rev-vdW-DF2 calculations in VASP 6.6.1 are used to find the pressure that gives WMoTe4 (P-6m2) a lattice parameter c of 13.7730 Å. A result within 0.0300 Å counts as a match. Runs are available only at 0, 1, 2, 3 and 4 GPa.

Starting at 0 GPa gives a value of 14.0928 Å. A value that is too high calls for a change of setting. It is known that pressure usually shortens the lattice parameters. This points to 1 GPa. With 1 GPa, the value is 13.8728 Å. The direction was right, the distance too short. A run at 3 GPa gives 13.5975 Å. The next setting comes from a straight line through the last two runs, which gives about 1.7 GPa. The nearest available choice is 2 GPa. The run there gives 13.7127 Å. The results for 1 GPa and 2 GPa lie on either side of 13.7730 Å. These two settings are neighbours, so nothing lies between them. Neither is close enough. 2 GPa comes closest, with 13.7127 Å. Interpolating in a straight line gives about 1.6 GPa.